**Crystals that contain lithium screened for a target maximum atomic spin moment**

Which of 13 crystals that contain lithium has a maximum atomic spin moment of 2.60 μB, within 0.10 μB? The maximum atomic spin moment is calculated for one candidate at a time, with r2SCAN in VASP. Earlier calculations give the mean nearest-neighbour distance for each candidate, as shown below.

| candidate | mean nearest-neighbour distance (Å) |
|---|---|
| Li7Mn4CoO12 (C2) | 1.950 |
| Li7Mn4IrO12 (C2) | 1.965 |
| Li3Fe3PdO8 (R-3m) | 2.044 |
| Li6VBr7Cl (I4mm) | 2.646 |
| Li3Fe3PtO8 (R-3m) | 2.057 |
| LiMnO2 (Pmmn) | 1.944 |
| LiVPO5 (C2/m) | 1.639 |
| Li3Fe3NiO8 (R-3m) | 1.976 |
| LiGdHg2 (Heusler) | 3.083 |
| LiSmHg2 (Heusler) | 3.156 |
| Li2Mn3GaO8 (R-3m) | 1.923 |
| Li2CrSe2 (P-4m2) | 2.552 |
| LiMn2O4 (spinel) | 1.924 |

In earlier results for crystals that contain lithium, the mean nearest-neighbour distance and the maximum atomic spin moment mostly rise together: a larger mean nearest-neighbour distance goes with a larger maximum atomic spin moment. This is used to select the next candidate.

The search opens with Li3Fe3PtO8. Its maximum atomic spin moment is 4.11 μB. The result exceeds the target. The next candidate therefore has a smaller mean nearest-neighbour distance: LiVPO5 (1.639 Å), which gives 1.05 μB. A linear estimate from the last two results suggests a mean nearest-neighbour distance of about 1.851 Å. The closest remaining candidate is Li2Mn3GaO8, at 1.923 Å, which yields 2.56 μB. This crystal is therefore the one that was sought, and the search ends here.